I want the strain along [0001] under uniaxial stress that brings the minimum direct gap of SiO2 (P6_222) to 6.42 eV, within 0.01 eV, and I find it through r2SCAN calculations in GPAW 26.7.0. The available settings are -1, 0, +1 and +2 %. I cannot run the calculation at any other value.

At +2 %, the first calculation yields 6.36 eV. Because the first run, at the end of the range, gave a value that was too low, I could only move in one direction. I chose 0 % and obtained 6.46 eV.

From the last two runs, a linear estimate gives roughly +0.8 %. I use +1 %, as close as the settings allow, and get 6.41 eV. This meets the target: +1 % gives 6.41 eV. I needed three runs.